**Mean nearest-neighbour distance of Al (fcc) versus pressure: search for a target value**

Target: a mean nearest-neighbour distance of 2.763 Å for Al (fcc), within 0.006 Å. The pressure is varied, and each run is calculated with AM05 in VASP. Results can be obtained for 0, 4, 8 and 16 GPa, but not for intermediate or other settings.

The first run, at 0 GPa, gives 2.833 Å. The current value is too high, and pressure usually brings the atoms closer together. The search therefore moves to 4 GPa, which yields 2.794 Å. A straight line through the last two runs reaches the target at about 7.2 GPa. The nearest available setting, 8 GPa, gives 2.761 Å. The result meets the target of 2.763 Å within tolerance, so the search stops here, after three runs.